Ge (diamond): share of Ge replaced by C for a specified lattice parameter a

Goal: a lattice parameter a of 3.5365 Å for Ge (diamond), within 0.1000 Å, set by share of Ge replaced by C. All runs are r2SCAN calculations in the unnamed code. The answer must come from runs at 0, 25, 50, 87.5 and 100 %, since these are the only settings that can be computed.

Starting at 87.5 % gives 3.8511 Å. This is too high, and one run does not show which direction lowers it. A second run at 50 % gives 4.5678 Å. The step moved away from the target, so 100 % is tried instead: 3.5601 Å. The target is met within the tolerance, which ends the search.